Which of 15 crystals that contain arsenic has an estimated Vickers hardness of 3.77 GPa, within 0.10 GPa? To find out, we calculate the estimated Vickers hardness of one candidate after another with PET-OMat-S in UPET. The following table lists the formation energy of each candidate, taken from earlier calculations.

```
candidate,formation energy (eV/atom)
GaInBAs3 (Imm2),0.03
Al5GaAs3P3 (P3m1),-0.52
GaAlAs2 (P3m1),-0.40
Al5As2P3 (Cm),-0.57
Ga2InSbAs2 (Imm2),-0.21
In5SbAs4 (I-4m2),-0.20
In4SbAsP2 (P-4m2),-0.17
Al6Sb4AsP (Pm),-0.24
In8Sb3As5 (Pmm2),-0.17
AlGaInAs3 (Imm2),-0.33
GaIn3As2N2 (Fmm2),0.03
Al6GaSb2As5 (R3m),-0.34
AlGa5SbAs5 (Pm),-0.30
Al3GaB2AsP5 (Cm),-0.31
Al4As3P (Cm),-0.51
```

In earlier results for crystals that contain arsenic, crystals with a higher formation energy were mostly found to have a lower estimated Vickers hardness. This is taken into account when selecting the next candidate. The first candidate is Al5GaAs3P3, and its estimated Vickers hardness comes out as 6.49 GPa. Since the value is too high, the next candidate is In4SbAsP2, with a higher formation energy of -0.17 eV/atom. Its result is 3.73 GPa. Since this is within the tolerance of the target, no further crystals need to be examined.